In this example we wanted to know at which pressure the minimum direct gap of ZnSnO2 (P4mm) reached 1.62 eV, within 0.02 eV. We answered this with r2SCAN+rVV10 calculations in VASP 6.6.1. As a first step, done beforehand, the crystal structures had been relaxed with PBE+D3(BJ). We restricted ourselves to 0, 1, 2 and 4 GPa, because no calculations could be carried out at any other setting.

As a starting point we chose 2 GPa. The result was 1.77 eV. The value was above the target, but a single run did not show the direction to move in. We tried 0 GPa next and got 2.00 eV. The last two runs defined a straight line, which met the target at about 3.3 GPa. We chose 4 GPa as the nearest setting, and it gave 1.62 eV. This met the target of 1.62 eV within the tolerance, so we stopped.

The following table summarizes each run described above, from the first to the last.

| pressure (GPa) | minimum direct gap (eV) |
|---|---|
| 2 | 1.77 |
| 0 | 2.00 |
| 4 | 1.62 |